Searching crystals that contain indium for a crystal with the minimum direct gap I need

Out of 8 crystals that contain indium, which one has a minimum direct gap of 0.94 eV within 0.08 eV? Candidates are calculated one at a time with WC in FLEUR to answer this. The geometries used here come from an earlier relaxation with LDA.

Below are the candidates together with their mean atomic mass, which is known already.

| candidate | structure | mean atomic mass (u) |
|---|---|---|
| AlIn2Sb3 | P3m1 | 103.7 |
| In3AsP2 | P3m1 | 80.2 |
| InCuO2 | P6_3/mmc | 52.6 |
| ScAlInN3 | C2/m | 38.1 |
| InPS4 | I-4 | 45.7 |
| Sc4InN5 | R-3m | 36.5 |
| ScInN2 | P4/mmm | 46.9 |
| YScInN3 | C2/m | 48.5 |

Since earlier results for crystals that contain indium show that a higher mean atomic mass mostly comes with a smaller minimum direct gap, that relation is used to decide which candidate to try.

1. The search begins with ScInN2, for which the minimum direct gap is 1.05 eV.
2. That is too high, so the next candidate should have a mean atomic mass that is higher: YScInN3, with 48.5 u. It gives 0.99 eV.

This is the one we were after, which ends the search after two runs.